For VPbSO2 (P4/mmm), the maximum atomic spin moment depends on pressure. Which value gives 1.00 μB, within 0.01 μB? PBE calculations in VASP 6.6.1 decide. Each run must use one of the listed settings. These are 0, 3, 6 and 9 GPa.

We start at 0 GPa. The result is 1.06 μB. The first run used the setting at one end of the range. Its result was too high. Only settings on one side remain, so 3 GPa comes next. It gives 1.04 μB.

By a straight line through the last two points, the target lies at about 9.0 GPa. The run at 9 GPa, the nearest setting, gives 0.95 μB. Draw a straight line through the last two results. It hits the target at about 5.7 GPa. We run the nearest setting, 6 GPa, and get 1.00 μB. That is close enough to 1.00 μB. The search stops after four runs.